# Adjusting biaxial strain in its plane to reach a chosen ionisation energy in InTe (single layer)

I wanted to find the biaxial strain in its plane at which the ionisation energy of InTe (single layer) reaches 5.49 eV, within 0.01 eV, using PBEsol calculations in GPAW 26.7.0. Only the settings 0, +0.5, +1 and +2 % are open to me for calculations.

I started at +2 % and obtained 5.39 eV.

Because the first result was too low at the extreme setting, only one side of the range is left to search. I took +0.5 % next and obtained 5.46 eV.

From a straight line through the last two runs I expected the target near -0.14 %. The run at 0 %, the nearest setting, gave 5.49 eV.

The result lies within the tolerance of the target, so no further runs are needed.